We go through 11 films with (11-20) faces one at a time, computing the ionisation energy with WC in SIESTA, until one lands within 0.060 eV of 5.247 eV. Before these calculations, another method, PBE, relaxes the crystal structures.

For each candidate, the band gap is already known from earlier calculations. The table collects these values.

| candidate | crystal structure | film | band gap (eV) |
|---|---|---|---|
| Al2In3As2P3(11-20) | R3m | 6.2 Å | 0.6 |
| YAlO3(11-20) | R-3c | 5.3 Å | 4.1 |
| AlBSbAs(11-20) | R3m | 7.8 Å | 0.3 |
| SrGa2H2(11-20) | P-3m1 | 4.4 Å | 0.3 |
| MgZn2HgO4(11-20) | P3m1 | 8.4 Å | 0.8 |
| In2CO(11-20) | R3m | 3.7 Å | 0.5 |
| GaAlAs2(11-20) | R3m | 10.2 Å | 0.8 |
| ZnAlInO4(11-20) | R3m | 6.6 Å | 1.7 |
| Sn2Pb3SeS4(11-20) | R3m | 4.2 Å | 1.5 |
| AlGa2P3(11-20) | P3m1 | 7.8 Å | 1.3 |
| Mg3ZnO4(11-20) | P3m1 | 6.6 Å | 2.5 |

For films with (11-20) faces, earlier results link a larger band gap to a higher ionisation energy in most cases. That guides which candidate comes next.

1. SrGa2H2(11-20) goes first, with an ionisation energy of 3.326 eV.
2. We need a higher value and turn to Mg3ZnO4(11-20), with a larger band gap of 2.5 eV. It returns 5.404 eV.
3. Since the value is too high, we try ZnAlInO4(11-20), which has a smaller band gap (1.7 eV). Result: 6.213 eV.
4. Against expectation, ZnAlInO4(11-20) takes us further from the target. Clearly the band gap is not the only factor. We carry on. Since the value is too high, we try In2CO(11-20), which has a smaller band gap (0.5 eV). Result: 4.979 eV.
5. That is too low, so we move to a crystal with a larger band gap: MgZn2HgO4(11-20), at 0.8 eV. It gives 5.274 eV.

This is the crystal we want, and the search ends.